The task: among 10 point defects in crystals that contain chlorine, find a crystal with a maximum gap near the Fermi level of 4.253 eV, within 0.100 eV. VASP 6.6.1 with r2SCAN+D3(BJ) calculates one candidate after another.

For each candidate, the distance to the site's neighbours is already known from earlier calculations:

| candidate | crystal structure | defect | mean distance to neighbours (Å) |
|---|---|---|---|
| AgBiSCl2 | Cmcm | Ge-doped, cell of 30 atoms | 2.99 |
| ZrNCl | R-3m | Br-doped, cell of 24 atoms | 3.04 |
| BiSCl | Pnma | 25% P | 2.67 |
| AlClO | Pmmn | N-doped, cell of 24 atoms | 1.96 |
| CuBiSCl2 | Cmcm | 16.7% Zr | 2.70 |
| ScCl3 | R-3 | 12.5% Zr | 2.53 |
| BeCl2 | Ibam | 12.5% Se | 2.21 |
| Sn2AsPCl2 | Pm | 25% S | 2.56 |
| Bi2BrClO2 | P4mm | Pb-doped, cell of 24 atoms | 2.39 |
| MgZnCl4 | P-4m2 | 6.25% Se | 2.39 |

Earlier results for point defects in crystals that contain chlorine guide the search. In these crystals, the maximum gap near the Fermi level is mostly smaller when the distance to the site's neighbours is larger. Starting with ScCl3 with 12.5% Zr, we find a maximum gap near the Fermi level of 3.602 eV. A smaller distance to the site's neighbours should raise the value, so we try Pb-doped Bi2BrClO2 (2.39 Å) and find 2.222 eV. Here the rule of thumb fails: Pb-doped Bi2BrClO2 moves away from the target, which shows that the distance to the site's neighbours is only part of the picture. A smaller distance to the site's neighbours should raise the value, so we try N-doped AlClO (1.96 Å) and find 4.956 eV. This is too high, so the next candidate has a larger distance to the site's neighbours: BeCl2 with 12.5% Se, with 2.21 Å. It gives 4.317 eV. With this result, the search has found the crystal it needs.